Matching a set mean nearest-neighbour distance among crystals that contain gold

Among 11 crystals that contain gold, one with a mean nearest-neighbour distance of 2.74 Å, within 0.03 Å, is sought. Each candidate gets its own RPBE calculation in SIESTA.

For guidance, the known mean atomic mass of all candidates:

\begin{tabular}{lrr}
\hline
candidate & structure & mean atomic mass (u) \\
\hline
AuBS2 & I-42d & 68 \\
Ca2ScAuO4 & P4/mmm & 48 \\
Zn4GaAuOs2 & R-3m & 114 \\
InNiAu & P6\_3/mmc & 123 \\
Hf2Au & I4/mmm & 185 \\
Li2Mg3Au & P-3m1 & 47 \\
KNaAu2 & P4/mmm & 114 \\
CuAg3Au8 & C222 & 164 \\
Au2S3 & Fdd2 & 98 \\
LaAlInAu3 & P2/m & 145 \\
AuPb2 & I4/mcm & 204 \\
\hline
\end{tabular}

For crystals that contain gold, earlier calculations found a larger mean nearest-neighbour distance mostly where the mean atomic mass is higher. The next candidate is picked on that basis.

A first calculation for AuBS2 gives 2.13 Å. Since the value is too low, CuAg3Au8 is tried next for its higher mean atomic mass of 164 u. It gives 2.73 Å. That matches the target of 2.74 Å within the tolerance. Search done after two runs.